**Strain along [11-20] under uniaxial stress and the density of FeNi3 (R-3m)**

For FeNi3 (R-3m), which strain along [11-20] under uniaxial stress gives a density of 9.06 g/cm³, within 0.01 g/cm³? Each run is a PBEsol calculation in VASP. The calculations can be done at -2, -1, 0, +1 and +2 % and at no other setting.

First run: 0 %, giving 9.13 g/cm³. Because stretching a crystal usually lowers its density and the current value is too high, the next setting to try is +2 %. This yields 9.06 g/cm³. That meets the tolerance, and the search stops after two runs.